The task is to find, among 11 crystals that contain lithium, a crystal whose density is 2.180 g/cm³ to within 0.100 g/cm³. I run PBEsol calculations in the unnamed code for one candidate after another. The mean atomic mass of each candidate is already known and is listed below.

| candidate | structure | mean atomic mass (u) |
|---|---|---|
| Li2BC2 | I4/mmm | 10 |
| K5Li3O4 | P-43m | 23 |
| Li3Pd | Cu3Au type | 32 |
| NaLiCu2S2 | Immm | 37 |
| LiCd | Fd-3m | 60 |
| LiMgAs | P4/nmm | 35 |
| LiAgF4 | P2_1/c | 32 |
| LiCdPt6 | P4/mmm | 161 |
| Li3Sb | P4/mmm | 36 |
| Li2HgSiTe4 | I-42m | 94 |
| LiTlIBr | R3m | 105 |

Earlier results on crystals that contain lithium link a higher mean atomic mass to a higher density in most cases, and I rely on that when picking candidates.

1. I begin the search with Li3Sb and obtain a density of 3.305 g/cm³.
2. That is too high, so I turn to a crystal with a lower mean atomic mass: K5Li3O4, whose mean atomic mass is 23 u. It gives 2.248 g/cm³.

This is the crystal I was looking for, so the search ends here.